At which strain along [1-100] under uniaxial stress does the volume per atom of SnNCl (P3m1) reach 18.681 Å³, within 0.004 Å³? Calculations with PBE+D3 in SIESTA are used to answer this. Calculations are available at -3, -2, -1 and 0 % and at no other settings.

Starting at 0 % gives a value of 18.776 Å³.

With the current result too high, the next step follows from the fact that stretching a crystal usually gives it more volume. That step is -1 %, and its value is 18.717 Å³.

A linear estimate from the last two results puts the target near -1.6 %. The closest setting that can be used is -2 %, where the result is 18.680 Å³.

With this result inside the tolerance, the search stops here, having taken three runs.